Among 9 crystals that contain calcium, one with a longitudinal speed of sound of 4.40 km/s (tolerance 0.07 km/s) is sought. Candidates are calculated one after the other with PBE in VASP.

The following table lists the volume per atom of each candidate, taken from earlier calculations.

\begin{tabular}{lrr}
\hline
candidate & structure & volume per atom (Å³) \\
\hline
CaPd2 & cubic Laves & 19.3 \\
Ca4Al6SO12 & I-43m & 16.4 \\
CaIr2 & cubic Laves & 18.2 \\
CaTiTeO2 & P3m1 & 16.8 \\
Sr2CaMgC4O12 & Pm & 12.1 \\
CaPt2 & cubic Laves & 19.1 \\
CaNi2 & cubic Laves & 15.6 \\
CaTiTeO2 & P4/mmm & 18.3 \\
CaSnO3 & R-3 & 13.9 \\
\hline
\end{tabular}

For crystals that contain calcium, previous results indicate that the longitudinal speed of sound is mostly lower where the volume per atom is larger. This trend is used to choose candidates.

The first candidate is CaPt2, and its longitudinal speed of sound comes out as 4.13 km/s. The result lies below the target. We therefore move to a smaller volume per atom and calculate CaIr2 (18.2 Å³), which yields 4.40 km/s. It matches the target of 4.40 km/s within the tolerance, and the search stops after two runs.